We want the biaxial strain in the (0001) plane at which Hf3TiN4 (R-3m) has a volume per atom of 11.43 Å³, to within 0.02 Å³. The runs below use optB88-vdW in SIESTA. Only the settings 0, +1, +2 and +3 % can be used here, so any value in between has to be judged from these runs.

We start at 0 %. This gives 11.30 Å³.

The current value is too low, and stretching a crystal usually gives it more volume. This points to +1 % as the next setting. The run gives 11.43 Å³. This is acceptably close to the target of 11.43 Å³, so the search is complete.